This search asks which strain along [010] under uniaxial stress gives NiPtSi2 (Pmn2_1) a uniaxial stress of -0.98 GPa, to within 0.10 GPa. Each step is a SevenNet-0 calculation in SevenNet. We can compute the crystal only at -1, -0.5, +0.5 and +1 %.

At +0.5 %, the calculation returns 0.46 GPa. So far the result is too high, and physics points the way: more stretching needs more tensile stress. The search therefore tries -0.5 % and obtains -0.51 GPa. A linear estimate from the last two results points to about -0.98 %. We run the closest setting, -1 %, and get -1.02 GPa. The value of -1.02 GPa at -1 % meets the target, so we stop here, after three runs.